At what biaxial strain in the (001) plane does the minimum direct gap of Al2GaIn2Sb5 (Cm) come to 0.261 eV within 0.005 eV? I determined this with optB88-vdW calculations in VASP. The geometries come from an earlier relaxation with r2SCAN. The available runs cover -4.5, -3, -1.5 and 0 % and nothing in between.

Starting at 0 %, I obtain 0.201 eV. My first run used a setting at one end of the available range, and the value came out too low. That left only the settings on one side. I ran -3 % next, and it gave 0.297 eV. From a straight line through the last two runs I expect the target near -1.9 %, so I go to -1.5 %, the closest available. The result is 0.260 eV. With 0.260 eV at -1.5 %, the target is met after three runs.